The target was a work function of 4.177 eV, with a tolerance of 0.050 eV, and the candidates were 10 films with (0001) faces. Each run used PBE in Quantum ESPRESSO and covered a single candidate.

From earlier calculations, the mean nearest-neighbour distance was available for all candidates, as shown here.

\begin{tabular}{lrrr}
\hline
candidate & crystal structure & film & mean nearest-neighbour distance (Å) \\
\hline
TaCo3(0001) & R-3m & 16.7 Å & 2.49 \\
ScCd3(0001) & P6\_3/mmc & 4.9 Å & 2.99 \\
Pt2Si3(0001) & P6\_3/mmc & 18.2 Å & 2.46 \\
ZnAl2(0001) & – & 7 Å, Al at the surface & 2.63 \\
TaSi2(0001) & – & 9 Å, Ta at the surface & 2.60 \\
Pd(0001) & P6\_3/mmc & 15.8 Å & 2.79 \\
WPb2(0001) & P6\_222 & 7.6 Å & 2.92 \\
NbSi2(0001) & P6\_422 & 8.8 Å & 2.58 \\
Zr3N2(0001) & R-3c & 7.9 Å & 2.15 \\
Pb(0001) & hcp & 14.6 Å & 3.46 \\
\hline
\end{tabular}

Among films with (0001) faces, earlier results showed that the work function was mostly smaller where the mean nearest-neighbour distance was larger. The search followed this trend. The search started with TaCo3(0001). Its work function was 5.010 eV. Since the last result was too high, a candidate with a larger mean nearest-neighbour distance was taken. For ScCd3(0001) (2.99 Å), 3.988 eV was obtained. Drawing a straight line through the last two results, we estimated that the target lay at a mean nearest-neighbour distance of about 2.90 Å. The closest remaining candidate was WPb2(0001) (2.92 Å), which gave 4.171 eV. The result was within the tolerance of the target, which identified this crystal as the one sought.